At what pressure does the volume per atom of HgH3CSO3 (C2/c) come to 11.584 Å³, within 0.100 Å³? I answered this with r2SCAN+D3(BJ) calculations in the unnamed code. The calculations were limited to the settings 0, 1.5, 3, 4.5 and 6 GPa. Any answer therefore refers to one of these values rather than to a point in between.

I started at 0 GPa, which gives 12.337 Å³. It is known that pressure lowers the volume per atom. As the result up to this point was too high, this pointed towards 1.5 GPa, which gave 11.617 Å³. The result is within the tolerance of the target, so the search finished after two runs.